The band gap of films that contain gallium and the selection of a candidate

Among 11 films that contain gallium, one was sought whose band gap came to 0.72 eV, to within 0.10 eV. The candidates were calculated one by one with PBEsol, using the unnamed code.

Earlier calculations had already given the mean nearest-neighbour distance for every candidate. These values are collected below.

| candidate | crystal structure | film | mean nearest-neighbour distance (Å) |
|---|---|---|---|
| AlGa3P2N2(010) | Cm | 3.5 Å | 1.95 |
| Al3GaB2N6(10-10) | – | 9 Å, B at the surface | 1.70 |
| Ga5Sb3As2(100) | Imm2 | 8.4 Å | 2.52 |
| Ga3InSbAs3(010) | Cm | 8.3 Å | 2.49 |
| Ga5Pt6Ge(110) | – | 10 Å, Ge at the surface | 2.52 |
| Ga3AlAs4(11-20) | R3m | 4.0 Å | 2.39 |
| GaAlP2(110) | I-42d | 3.9 Å | 2.29 |
| GaAgBrN(11-20) | R3m | 6.7 Å | 2.11 |
| GaIn4Sb3As2(010) | Cm | 4.4 Å | 2.61 |
| ZnGaCuIr(100) | I-4m2 | 7.6 Å | 2.52 |
| AlGaInSb2P(110) | C222_1 | 11.5 Å | 2.56 |

Earlier results for films that contain gallium had shown that those with a larger mean nearest-neighbour distance mostly had a smaller band gap, and this guided the choice.

The first candidate was AlGa3P2N2(010), whose band gap came out at 2.45 eV. The value lay above the target. The next candidate therefore had a larger mean nearest-neighbour distance: Ga3InSbAs3(010), with 2.49 Å, which gave 0.91 eV. A straight line through the last two results put the target at a mean nearest-neighbour distance of about 2.56 Å. Of the candidates left, AlGaInSb2P(110) came nearest, at 2.56 Å, and it gave 0.72 eV. This crystal matched the target, and the search was complete after three runs.